**Determination of the biaxial strain in the (11-20) plane at which Zn2Hg2SeS3 (P3m1) attains a prescribed mean nearest-neighbour distance**

For Zn2Hg2SeS3 (P3m1), the biaxial strain in the (11-20) plane is sought at which a mean nearest-neighbour distance of 2.458 Å is obtained, with a tolerance of 0.002 Å. All runs were carried out with PET-OMat-S in UPET 0.3.1. Runs can be carried out at -1.2, 0, +1.2 and +2.4 % and at no other settings.

The initial run is performed at +2.4 % and gives 2.469 Å. It is known that stretching a crystal usually moves its atoms apart. With the value so far too high, +1.2 % was therefore calculated next, giving 2.458 Å. This result meets the target within the tolerance. The search was accordingly concluded, two runs having been made in all.